Matching a target formation energy among crystals of space group P2_1/c

The task is to find, among 10 crystals of space group P2_1/c, one with a formation energy of -0.325 eV/atom ± 0.010 eV/atom. Candidates are calculated one by one with rev-vdW-DF2 in Quantum ESPRESSO.

The table below gives the mean nearest-neighbour distance of each candidate, taken from earlier calculations.

```
candidate,mean nearest-neighbour distance (Å)
AuCl3,2.3060
GeS2,2.2467
As2S3,2.2951
Ge3Cl8,2.3685
Ge2SeS,2.4895
PdPtSe4,2.4435
ZnC2S4,1.7309
GeSeS,2.3023
TlAuI4,2.8058
P2S3,2.1592
```

Earlier results on crystals of space group P2_1/c give a trend. Where the mean nearest-neighbour distance is larger, the formation energy is mostly lower. The choice of candidate follows it. The search starts with As2S3, whose formation energy is -0.224 eV/atom. That is too high. The next candidate has a larger mean nearest-neighbour distance. It is PdPtSe4, at 2.4435 Å, and it gives -0.242 eV/atom. The result is above the target, so a crystal with a larger mean nearest-neighbour distance comes next. This is Ge2SeS, with 2.4895 Å. Its result is -0.323 eV/atom. This is the crystal sought. The search took three runs.